The aim was to find, among 13 crystals that contain titanium, a crystal whose band gap is 1.71 eV to within 0.08 eV. Each candidate was calculated separately using WC in ABINIT 10.8.3. The table below gives the mean nearest-neighbour distance of the candidates, taken from earlier calculations.

```
candidate                  mean nearest-neighbour distance (Å)
TiMo (Cmmm)                                              2.652
BaSrZrTiO6 (F-43m)                                       2.153
TiSnO3 (P4mm)                                            1.951
TiIrAs (half-Heusler)                                    2.549
TiMo (R-3m)                                              2.664
LiTiAlPd (F-43m)                                         2.642
TiRu (CsCl type)                                         2.643
TiC (rock salt)                                          2.151
SrTiO3 (cubic perovskite)                                2.108
PbTiO3 (Amm2)                                            1.989
BaTiO3 (cubic perovskite)                                2.156
TiSnO3 (cubic perovskite)                                2.112
TiAl (P4/mmm)                                            2.798
```

Among crystals that contain titanium, a larger mean nearest-neighbour distance has generally gone together with a smaller band gap in earlier results. The selection here is guided accordingly.

The calculation for LiTiAlPd, the first candidate, gives 0.85 eV. Since the result is below the target, I chose a crystal with a smaller mean nearest-neighbour distance, namely BaSrZrTiO6 (2.153 Å), which gave 2.42 eV. Since the result is above the target, I chose a crystal with a larger mean nearest-neighbour distance, namely TiIrAs (2.549 Å), which gave 0.77 eV. Too low, so BaTiO3 was next, as its mean nearest-neighbour distance of 2.156 Å is smaller. The result was 1.75 eV. This crystal is accordingly the one that was being looked for, and no further candidates need to be examined.